Among 9 crystals that contain bismuth, we look for a band gap of 0.7 eV, within 0.1 eV, and run G0W0@PBEsol in VASP on one candidate at a time. A relaxation with r2SCAN precedes these calculations and fixes the structures. Each candidate comes with a known mean atomic mass, listed below.

| candidate | structure | mean atomic mass (u) |
|---|---|---|
| LaAl2BiO6 | P4/mmm | 50 |
| K3Bi | Fm-3m | 82 |
| NaBiO3 | R-3c | 56 |
| NaBiO3 | R3c | 56 |
| AlBiO3 | P6_3/mmc | 57 |
| Cd2BiSbO6 | R3 | 65 |
| ScAl2BiO6 | P4/mmm | 40 |
| CdBiO3 | R3 | 74 |
| Cs3Bi | Fm-3m | 152 |

The search draws on earlier results for crystals that contain bismuth, in which the band gap is mostly smaller where the mean atomic mass is higher.

We begin with CdBiO3, which gives 1.7 eV.

Too high. The next candidate, K3Bi, has a higher mean atomic mass (82 u) and yields 0.7 eV.

That matches the target of 0.7 eV, and the search stops after two runs.